For SnPb2Se2S (Immm), we search for the strain along [100] under uniaxial stress that yields a uniaxial stress of −0.5 GPa, allowing a deviation of 0.1 GPa. Each trial is a calculation with PBEsol in VASP. In answering it, we can draw only on calculations at -1.5, -0.75, +0.75 and +1.5 %, the settings at which runs are possible.

The search opens with a run at +1.5 %, and the result is 0.9 GPa. The result up to this point is too high. It is known that more stretching needs more tensile stress, so the setting has to be shifted accordingly, and with −0.75 % the calculation gives −0.5 GPa. This lies within the tolerance of the target, so the search ends here.